At what biaxial strain in the (001) plane does the mean nearest-neighbour distance of SiSn (Cm) come to 2.520 Å, give or take 0.002 Å? This search answers the question with PBEsol calculations run in VASP. Runs are available at -1, 0, +1 and +2 % and at no other settings.

A first calculation at −1 % returns 2.498 Å. The value obtained so far is too low. Since stretching a crystal usually moves its atoms apart, the next run uses +1 %, which gives 2.520 Å. This is within the tolerance, so the search is complete.